Exercise: which of 9 crystals that contain niobium has a formation energy of -1.36 eV/atom, within 0.04 eV/atom? The formation energy is calculated with PBE in CP2K, one candidate at a time. We already know the mean nearest-neighbour distance of every candidate from earlier calculations. The values are as follows.

```
candidate,structure,mean nearest-neighbour distance (Å)
ZrHf2NbS8,P-4m2,2.528
NbCrSiC,Pmm2,2.222
HfNbGe4,F222,2.702
ZrHf3Nb2C3N3,Pm,2.236
Nb3Si,Cu3Au type,2.884
Nb3WSi4,Pm,2.538
TiNbSi2,Immm,2.587
Ti4NbRuC3N3,Pm,2.110
TiNbO4,Cm,1.918
```

Among crystals that contain niobium, a larger mean nearest-neighbour distance mostly goes with a higher formation energy. This is known from earlier results, and it guides our choice.

First we calculate TiNbO4. This gives -2.74 eV/atom. The value is below the target. The next candidate should have a larger mean nearest-neighbour distance. We take ZrHf2NbS8, whose mean nearest-neighbour distance is 2.528 Å. The result is -1.18 eV/atom. Too high. We move to a smaller mean nearest-neighbour distance and choose ZrHf3Nb2C3N3 (2.236 Å). This gives -1.33 eV/atom. So this is the crystal we wanted. The search took three runs.